This section describes a search over 13 crystals of three elements. The target is a volume per atom of 12.29 Å³, with a tolerance of 0.90 Å³, and each volume per atom is computed with PET-OMat-S+D3(BJ) in UPET 0.3.1, one candidate at a time. Below are the candidates together with their known mean atomic mass.

| candidate | mean atomic mass (u) |
|---|---|
| Sc3AlN4 (R-3m) | 27.2 |
| VAsO5 (Pmn2_1) | 29.4 |
| H4C8N (P-1) | 8.8 |
| Sr2PI (R-3m) | 83.3 |
| ZnPbP2 (I-42d) | 83.6 |
| AlIn3As4 (Cm) | 83.9 |
| HfSi5N8 (I-4) | 30.8 |
| CuIrF8 (Imm2) | 40.8 |
| Hg2TeSe (R3m) | 151.9 |
| W2SeS3 (P-6m2) | 90.5 |
| MgCd2S3 (I-4m2) | 57.6 |
| Hf2Se3S (Cm) | 104.3 |
| Cu2HgI4 (P-42m) | 119.3 |

In crystals of three elements, as earlier results show, the volume per atom is mostly larger when the mean atomic mass is higher. This served as our guide in the search.

1. The search begins with MgCd2S3. Its volume per atom is 24.16 Å³.
2. Since the value is too high, the next choice is H4C8N, with a lower mean atomic mass of 8.8 u. Its result is 10.03 Å³.
3. A linear estimate from the last two results gives a mean atomic mass of about 16.6 u. The closest remaining candidate is Sc3AlN4, at 27.2 u. It gives 10.47 Å³.
4. Since the value is too low, the next choice is HfSi5N8, with a higher mean atomic mass of 30.8 u. Its result is 10.48 Å³.
5. The result is below the target. We therefore pick CuIrF8, whose mean atomic mass is higher at 40.8 u, and obtain 13.49 Å³.

The search is stopped at this point. Taken together, the results and the search rule place the mean atomic mass of the wanted crystal between 30.8 u and 40.8 u, with 12.29 Å³ as the aim. No untried candidate has a mean atomic mass inside that interval. The nearest value we obtained was 13.49 Å³, for CuIrF8.